Using r2SCAN in the unnamed plane-wave code, calculate the surface energy of 10 films with (10-10) faces one by one until one comes to 1.90 J/m² within 0.09 J/m².

Table of mean nearest-neighbour distances for the candidates, taken from earlier calculations:

```
candidate,crystal structure,film,mean nearest-neighbour distance (Å)
Ti2GaC(10-10),P6_3/mmc,10.5 Å,2.2395
Zr6ZnSb2(10-10),P-62m,19.8 Å,2.8517
TaVC2(10-10),R-3m,3.6 Å,2.0232
NbAl5(10-10),P6_322,13.0 Å,2.7326
ScGaN2(10-10),R-3m,3.6 Å,1.9622
Mo2C(10-10),P-31m,13.5 Å,2.0756
Nb2Al3Ni(10-10),P6_3/mmc,4.4 Å,2.5103
LiC6(10-10),P6/mmm,7.5 Å,1.4829
Li2Ga4PtRh(10-10),R-3m,5.0 Å,2.5417
K2TiF6(10-10),P-3m1,4.9 Å,2.0605
```

In earlier results for films with (10-10) faces, a lower surface energy was mostly found together with a larger mean nearest-neighbour distance. This steers the choice. First candidate: K2TiF6(10-10), surface energy 0.27 J/m². Result below target. Next candidate LiC6(10-10), whose mean nearest-neighbour distance of 1.4829 Å is smaller. It gives 3.97 J/m². From a linear estimate the target should lie at a mean nearest-neighbour distance of about 1.8060 Å. The nearest candidate still untried is ScGaN2(10-10), at 1.9622 Å, which gives 1.86 J/m². This crystal meets the target of 1.90 J/m². Search ended after three runs.